We searched for the pressure that brings the lattice parameter b of HfWO5 (Pmn2_1) to 3.9488 Å within 0.0040 Å, using PBE in VASP. Runs are available only at 0, 2.5, 5 and 10 GPa.

A first calculation at 10 GPa yields 3.8651 Å. So far the result is too low, and pressure usually shortens the lattice parameters. The search therefore moves to 5 GPa, with 3.8989 Å.

A linear estimate from the last two runs puts the target at about -2.4 GPa, so we run the closest setting, 0 GPa, and get 3.9470 Å. That matches 3.9488 Å within tolerance, so the search stops here, after three runs.